# Finding the pressure at which RbBr (rock salt) reaches a set volume per atom

The task is to find the pressure at which RbBr (rock salt) has a volume per atom of 35.32 Å³, to within 0.40 Å³. I use PBEsol in CP2K for the runs. In this workflow I am limited to the settings 0, 1.5, 3 and 4.5 GPa.

I start at 0 GPa, which gives 40.91 Å³. At this point the result was too high. It is known that pressure lowers the volume per atom, so the next run used 3 GPa and gave 35.24 Å³. This result is close enough to the target of 35.32 Å³, and I end the search after two runs. An interpolation between the runs puts the exact value of 35.32 Å³ at about 2.96 GPa.